### Screening crystals that contain aluminium for a given minimum direct gap

One candidate at a time, vdW-DF2 calculations in SIESTA 5.4.2 give the minimum direct gap of 14 crystals that contain aluminium, until one reaches 4.833 eV within 0.200 eV. Before these calculations, the crystal structures had been relaxed with PBE.

The candidates and their known mean atomic masses are as follows.

```
candidate,structure,mean atomic mass (u)
Al2GaBP4,Pm,32
Al2SiO5,Pnnm,20
Al2GaBAs4,Pm,54
MgZnAl4O8,F-43m,23
AlGa2N3,R3,35
AlGaIn2N4,Cm,48
CsAlH4,I-4m2,27
AlInO3,R3c,38
AlIn2BN4,Cm,40
ZnAl4CdO8,F-43m,30
YAl2InN4,Cm,39
Al5GaSb6,Cm,78
LaAl2BiO6,P-3m1,50
Al3In2BN6,P3m1,34
```

The choice of candidate follows a pattern seen earlier for crystals that contain aluminium. Where the mean atomic mass is higher, the minimum direct gap is mostly smaller.

1. We begin with Al2GaBAs4. Its minimum direct gap comes out as 0.609 eV.
2. The last value is too low. A lower mean atomic mass points to Al2SiO5, at 20 u, which gives 4.967 eV.

Its value matches the target of 4.833 eV within the tolerance, so this is the crystal the search looked for.